# Shear strain between [001] and [110] needed to reach a target maximum zone-centre phonon frequency without LO shift in AlRu (CsCl type)

We look for the shear strain between [001] and [110] at which the maximum zone-centre phonon frequency without LO shift of AlRu (CsCl type) equals 335 cm⁻¹, allowing a tolerance of 2 cm⁻¹. The answer comes from calculations with PBEsol in Quantum ESPRESSO 7.5. Keep in mind that runs exist only for 0, +1.5, +3 and +4.5 %, so the answer must be one of these settings.

Run one is made at 0 %. It gives 323 cm⁻¹. Run one used an extreme setting and fell short of the target. With only one direction left to try, +3 % came next and gave 345 cm⁻¹.

A linear estimate from the last two results puts the target near +1.6 %. We run the closest available setting, +1.5 %, and obtain 334 cm⁻¹. The value is within the tolerance, which completes the search after three runs.